A shear modulus of 52.3 GPa, within 4.0 GPa, is the target for a search among 11 crystals that contain boron. Each candidate is calculated in turn with SevenNet-0 in SevenNet. Listed below is the volume per atom of every candidate, as known from earlier calculations.

```
candidate           volume per atom (Å³)
La3Fe4Ir4B6 (Fmm2)                 13.43
RbZn2BCl2O3 (R32)                  22.52
TaNbB2O8 (I-4m2)                    9.15
SrPt6B2 (P6/mmm)                   17.29
CrMoB2 (I4_1md)                     9.43
Sc3MnBC3 (Cm)                      11.70
MnFe2CoB2 (Cm)                      8.89
SiPbB2O6 (R-3)                     10.73
TaB2 (P6_3/mmc)                     9.87
TaNbB2O8 (Pmma)                     9.15
BSbO4 (I4_1/amd)                    9.42
```

Earlier results for crystals that contain boron show that those with a larger volume per atom mostly have a lower shear modulus. For crystals that contain boron, this is used to guide the choice. The shear modulus of TaB2, taken first, comes out as 128.1 GPa. A larger volume per atom is sought because the last value is too high. The candidate SrPt6B2 (17.29 Å³) is taken and gives 31.6 GPa. A smaller volume per atom is sought because the last value is too low. The candidate Sc3MnBC3 (11.70 Å³) is taken and gives 61.9 GPa. The last two results, joined by a straight line, point to a volume per atom of about 13.47 Å³. The candidate La3Fe4Ir4B6, with 13.43 Å³, lies closest and gives 54.4 GPa. A value of 54.4 GPa is obtained for La3Fe4Ir4B6, within the tolerance of the target, and the search is ended.